This section describes how I searched 9 crystals of four elements for a bulk modulus of 114.00 GPa (within 3.00 GPa), computing the bulk modulus for each candidate in turn with SevenNet-0+D3(BJ) in SevenNet. The mean nearest-neighbour distance of each candidate is known from earlier calculations and is listed below.

<table>
<tr><th>candidate</th><th>structure</th><th>mean nearest-neighbour distance (Å)</th></tr>
<tr><td>Si4SN4O</td><td>Cm</td><td>1.74</td></tr>
<tr><td>BiSbTe2S</td><td>R3m</td><td>2.97</td></tr>
<tr><td>CdHg5Se3S3</td><td>Pm</td><td>2.59</td></tr>
<tr><td>Sc2ZnSiO6</td><td>P2_1/c</td><td>1.87</td></tr>
<tr><td>NbSbN2Cl2</td><td>R3m</td><td>2.32</td></tr>
<tr><td>GaTlBi2O6</td><td>P-6m2</td><td>2.13</td></tr>
<tr><td>ZnAl2Se2S2</td><td>Cmm2</td><td>2.32</td></tr>
<tr><td>Rb2KNb3O9</td><td>P3m1</td><td>2.10</td></tr>
<tr><td>CdHg5Se5S</td><td>Pm</td><td>2.61</td></tr>
</table>

To choose among the candidates, I relied on earlier results for crystals of four elements: in these, the bulk modulus is mostly lower where the mean nearest-neighbour distance is larger.

For the first candidate, Si4SN4O, the calculation gives 117.68 GPa. The value is above the target. Moving to a larger mean nearest-neighbour distance, I calculated Sc2ZnSiO6, whose mean nearest-neighbour distance is 1.87 Å, and found 183.29 GPa. Contrary to expectation, Sc2ZnSiO6 ends up further from the target, a reminder that the mean nearest-neighbour distance is not all that counts. I continued from this point. To bring the result down, I turned to NbSbN2Cl2, which has a larger mean nearest-neighbour distance of 2.32 Å. Its result is 44.48 GPa. From a linear estimate based on the last two results, the target corresponds to a mean nearest-neighbour distance near 2.09 Å. The closest remaining candidate is Rb2KNb3O9, with 2.10 Å. Its result is 113.33 GPa. That is within the tolerance of the target, and I stopped the search at this crystal.